# Dependence of the lattice parameter c of TiPt3Si4 (Pm) on pressure

For TiPt3Si4 (Pm), we seek the pressure giving a lattice parameter c of 6.068 Å, with a tolerance of 0.002 Å, from PET-OMAD-S calculations carried out in UPET 0.3.1. Calculations are available only at 0, 1.5, 3, 4.5 and 6 GPa.

Starting at 1.5 GPa, we obtain 6.103 Å. It is known that pressure usually shortens the lattice parameters. As the result was too high, the search moved to 3 GPa and obtained 6.091 Å. A straight line through the two most recent points meets the target near 5.9 GPa. The run at 6 GPa, the nearest possible setting, yields 6.069 Å. This value falls within the tolerance, and no further runs are needed.